Target: a bulk modulus of 40.81 GPa, within 4.00 GPa. Candidates: 11 crystals that contain indium. Each is calculated in turn with SevenNet-0, using SevenNet.

Known volumes per atom of the candidates, from earlier calculations:

| candidate | volume per atom (Å³) |
|---|---|
| Al3GaIn2P3N3 (Cm) | 17.124 |
| AlIn2Sb2As (P3m1) | 32.131 |
| Al2In3As5 (Cm) | 27.012 |
| Al3InO6 (C2/m) | 11.051 |
| Y3InP3N (P4/mmm) | 21.256 |
| AlGa3In2As6 (P3m1) | 25.654 |
| Ga2In5As6P (R3m) | 27.440 |
| YNbInC (P6_3mc) | 18.593 |
| GaInCuAgO4 (P3m1) | 13.373 |
| YIn7N8 (Cmmm) | 13.267 |
| Zn2InAgSe4 (I-42m) | 26.279 |

In earlier results for crystals that contain indium, volumes per atom and bulk moduli mostly move in opposite directions. A larger volume per atom thus suggests a lower bulk modulus.

YNbInC is calculated first and gives 107.47 GPa. The result is above the target. A larger volume per atom is needed, so AlIn2Sb2As (32.131 Å³) comes next and gives 42.43 GPa. With this result the target 40.81 GPa is met, and this crystal is the answer.